### Finding the pressure that gives Sc2GaIn2N5 (R3m) the volume per atom we want

At what pressure does the volume per atom of Sc2GaIn2N5 (R3m) reach 10.5 Å³, to within 0.1 Å³? In this example we answer that question with PBEsol calculations in VASP. Each calculation has to use one of the settings listed here: 0, 5, 10 and 20 GPa.

The first run, at 0 GPa, gives 11.4 Å³. With the value currently too high, we can use the fact that pressure lowers the volume per atom. This points us to 10 GPa, which gives 10.9 Å³. A straight line through the last two runs reaches the target at about 18.0 GPa. The nearest setting available is 20 GPa, which gives 10.5 Å³. This is near enough to 10.5 Å³, so we stop after three runs.